# Adjusting the biaxial strain in the (010) plane to bring PtIrGe2 (Pmc2_1) to a target density

Aim: find the biaxial strain in the (010) plane at which PtIrGe2 (Pmc2_1) has a density of 13.95 g/cm³ (tolerance 0.02 g/cm³). Method: PBE, run in VASP. Calculations are limited to the settings -3.6, -2.4, -1.2 and 0 %.

Began at 0 % and got 13.50 g/cm³. -2.4 % next, because the value is too low and stretching a crystal usually lowers its density. Result: 13.81 g/cm³. From a linear estimate the target lies at about -3.5 %. The run at -3.6 %, as near as is available, gives 13.95 g/cm³. That meets the target of 13.95 g/cm³ within tolerance. No further runs needed.

All runs described above are listed below in the order in which they were made.

| strain (%) | density (g/cm³) |
|---|---|
| 0 | 13.50 |
| -2.4 | 13.81 |
| -3.6 | 13.95 |